Identifying a crystal with a specified volume per atom among crystals that contain yttrium

This section searches 13 crystals that contain yttrium for a volume per atom of 23.039 Å³, with a tolerance of 0.500 Å³. The volume per atom of each candidate is computed in turn with GPAW at the revPBE level. The table lists the mean atomic mass of the candidates, which is already available.

```
candidate             mean atomic mass (u)
Y3InC (Pm-3m)                         78.7
YAl2Ge2 (P-3m1)                       57.6
Y2ZnHg (Heusler)                     110.9
YAlN2 (R-3m)                          36.0
Li2Y2MgSn (P-6m2)                     55.8
Y3GaC (Pm-3m)                         69.7
YAlO3 (R-3c)                          32.8
YAl2GaN4 (P3m1)                       33.6
YNiBi (half-Heusler)                 118.9
LaYO3 (P3m1)                          55.2
K2NaYF6 (Fm-3m)                       30.4
YTe (NiAs type)                      108.3
Y2MgAg2Sn (P3m1)                      89.4
```

For crystals that contain yttrium, earlier results indicate that the volume per atom is mostly larger when the mean atomic mass is higher. This rule guided the next choice. Starting with Y3InC, the calculated volume per atom is 24.173 Å³. The value is above the target, and Y3GaC, with a lower mean atomic mass of 69.7 u, is tried next. It gives 23.323 Å³. Since the result agrees with 23.039 Å³, this crystal is the one that was looked for.